**Search over biaxial strain in the (001) plane for a target maximum zone-centre phonon frequency without LO shift of BaSn2PbO6 (Amm2)**

Which biaxial strain in the (001) plane gives BaSn2PbO6 (Amm2) a maximum zone-centre phonon frequency without LO shift of 722.28 cm⁻¹, to within 3.00 cm⁻¹? This is determined by calculations with PET-OMAD-S+D3(BJ) in UPET. The choice of setting is restricted to -1, -0.5, 0, +0.5 and +1 %.

Run 1, at 0 %: 704.63 cm⁻¹.

The value is too low, and a single point gives no direction. A second run at -0.5 % gives 721.56 cm⁻¹.

This matches the target within tolerance. Two runs in total.